Searching among crystals of space group R3m for a chosen minimum direct gap

The question is which of 12 crystals of space group R3m has a minimum direct gap of 1.89 eV, to within 0.10 eV. Candidates are calculated one after the other with r2SCAN in GPAW 26.7.0.

The candidates and their known mean atomic masses are listed below.

```
candidate	mean atomic mass (u)
ZrSiC2	35.83
CaTiO3	27.19
HfSiSn2O8	47.67
CdHgS2	94.28
SiGe3	61.49
BeCd3SeS3	65.17
Ga2AsP	61.34
GaAlP2	39.66
CsAlBr2Cl2	65.10
Ba2AuN	121.41
HgPbS2	117.98
NaSeCN	31.99
```

Earlier results for crystals of space group R3m show that the mean atomic mass and the minimum direct gap mostly move in opposite directions. This trend guides the choice of candidates.

The first candidate is CaTiO3. Its minimum direct gap comes out as 3.40 eV. The result is above the target. Moving to a higher mean atomic mass leads to BeCd3SeS3, whose mean atomic mass is 65.17 u. The calculation gives 1.94 eV. It meets the target of 1.89 eV within the tolerance. The search ends after two runs.